# Finding the pressure that gives MgF2 (rutile) the melting point we want

This example shows how to search for the pressure that brings the melting point of MgF2 (rutile) to 1546.43 K, within 20.00 K. Each run is an r2SCAN calculation in VASP. Melting was simulated with a machine-learned potential, and the result corrected to r2SCAN. Each calculation has to use one of the settings listed here: 0, 2.5, 5 and 10 GPa.

A first run at 2.5 GPa returns 1715.99 K.

The value is too high, but with only one run we do not yet know which direction to take. A second run at 0 GPa gives 1548.67 K. The result is close enough to the target value of 1546.43 K, so no further runs are needed.